Using PBEsol in Quantum ESPRESSO, we calculate the formation energy of one candidate after another from 11 crystals of space group R3m that contain tungsten until one comes within 0.030 eV/atom of 0.336 eV/atom.

Previous calculations provide the volume per atom of each candidate, and the table below gathers them together.

```
candidate  volume per atom (Å³)
Ti5W3C4                  12.548
WMoN                     11.821
TiWCN                     9.878
TaVWC2                   11.247
TiCuW2                   15.056
HfTa2WC4                 11.021
ZrVWC2                   11.974
TaWCN                    10.643
HfTi3WC5                 10.413
W2Si3C5                  11.226
Co7W3Mo3                 12.318
```

Among crystals of space group R3m that contain tungsten, a larger volume per atom has mostly gone together with a higher formation energy in earlier results, and this is used to choose among the candidates.

The search begins with TaWCN, for which the calculation gives -0.439 eV/atom. The result is below the target. We therefore move to a larger volume per atom and take Ti5W3C4 (12.548 Å³), which gives -0.442 eV/atom. This goes against the rule of thumb: Ti5W3C4 lies further from the target than before. Volume per atom is therefore not all that matters, and we carry on. Since the value falls short of the target, the next candidate should have a larger volume per atom. This is TiCuW2, at 15.056 Å³, which yields 0.329 eV/atom. This crystal is therefore the one we were looking for, and no further candidates need checking.